## Adjusting the pressure to obtain a target mean nearest-neighbour distance for Mg2ZnC3N6 (C2/m)

The aim was to find the pressure at which the mean nearest-neighbour distance of Mg2ZnC3N6 (C2/m) reached 1.430 Å within 0.002 Å. This was determined from r2SCAN calculations in the unnamed plane-wave code. The grid of settings comprised 0, 4, 8 and 16 GPa only.

Starting at 0 GPa, we obtained 1.465 Å. Because pressure usually brings the atoms closer together, and the result up to that point was too high, 8 GPa was chosen next. It gave 1.443 Å.

According to a linear estimate based on the last two runs, the target lay at about 12.7 GPa. The next run was therefore made at 16 GPa, giving 1.429 Å. This was within the tolerance, and the search ended.